# The pressure that gives WSi2 (I4/mmm) a chosen density

The target is a density of 9.807 g/cm³ for WSi2 (I4/mmm), within 0.020 g/cm³. The setting to vary is pressure. Each run uses PBE in VASP. The settings at which a calculation may be performed are restricted to 0, 2, 4, 6 and 8 GPa.

The search begins at 4 GPa. There the value is 9.887 g/cm³.

So far the result was too high. It is known that pressure raises the density. That pointed to 2 GPa as the next setting. The run gave 9.802 g/cm³. The target is met within the tolerance. That ends the search after two runs.